The aim is to find the strain along [001] under uniaxial stress at which the minimum direct gap of BiClO (P4/nmm) equals 4.040 eV to within 0.009 eV. Calculations were performed with HSE06@PBE in GPAW. All crystal structures were relaxed beforehand with PBE+D3(BJ). Calculations are available only at -2, -1, 0, +1 and +2 %.

A first run was made at 0 %. It gives 4.108 eV. Since the result exceeds the target and one run does not indicate the direction, a second calculation was made at +2 %. It yields 4.151 eV. From a straight line through the previous two runs, the target is expected at about -3.2 %. The next run was therefore made at -2 % and gives 3.963 eV. The target lies between the results at -2 % and 0 %, so the next run was made at -1 %, which gives 4.037 eV. This is within the tolerance, and the search ends after four runs. Interpolation between the runs places exactly 4.040 eV at about -0.96 %.